Which of the crystals that contain gallium has the wanted band gap

Using r2SCAN in the unnamed code, we calculate the band gap of 8 crystals that contain gallium one by one until we find a band gap of 4.110 eV within 0.200 eV. Previous calculations have already given the mean nearest-neighbour distance of all candidates, summarised below.

```
candidate            mean nearest-neighbour distance (Å)
Al4GaIn7N12 (P3m1)                                 1.996
Ga2In2Bi2SbAs (R3m)                                2.705
ZnGa2As2 (Cmmm)                                    2.642
Ga3InAs4 (P3m1)                                    2.477
Al2GaInN4 (P-6m2)                                  1.994
Hf3Ga2 (P4/mbm)                                    2.682
TaGaO4 (P2/c)                                      1.926
AlGaO3 (C2/m)                                      1.801
```

Among crystals that contain gallium, a larger mean nearest-neighbour distance has so far mostly gone with a smaller band gap. This guides the choice of the next candidate.

For Ga3InAs4, the first crystal we calculate, the band gap is 0.375 eV.

The result is below target, so AlGaO3, with a smaller mean nearest-neighbour distance of 1.801 Å, is next. It gives 4.223 eV.

The search ends here, since this is the crystal we wanted.